# Share of Cr replaced by Al needed for a given formation energy of Cr2CdS4 (spinel)

This search looks for the share of Cr replaced by Al at which Cr2CdS4 (spinel) has a formation energy of −0.8155 eV/atom, within 0.0100 eV/atom. Each run uses PBE in the unnamed plane-wave code. Runs are available only at 0, 25, 50, 75 and 100 %.

The search starts at 100 %. The result is −0.9729 eV/atom. The starting setting was the most extreme one available. Its value fell short of the target. Settings on the far side do not exist, so the search moved the other way. With 50 %, the value is −0.8502 eV/atom. The last two runs, joined by a straight line, point to about 36 %. The next run is at 25 %, the nearest setting. It gives −0.7866 eV/atom. The settings 25 % and 50 % are neighbours. The target of −0.8155 eV/atom lies between their results. Neither result is within the tolerance. The closer one is 25 %, with −0.7866 eV/atom. A straight line between the two results reaches the target at about 36 %.